For Si3Ge (Pmc2_1), the aim is a mean nearest-neighbour distance of 2.346 Å, within 0.001 Å. The question is what shear strain between [001] and [100] gets there, and MS2 calculations in VASP 6.6.1 answer it. Here the choice is restricted: a run can be set up at 0, +2.25, +4.5 and +6.75 %, but nowhere else.

A first calculation is made at 0 %. It returns 2.354 Å. With the first run at a limit of the range and its value too high, the remaining candidates all lie on one side. Trying +2.25 % next gives 2.350 Å. A linear estimate puts the target at about +4.5 %. With +4.5 % as the closest available setting, the calculation returns 2.346 Å. That is within the tolerance, so the search ends after three runs.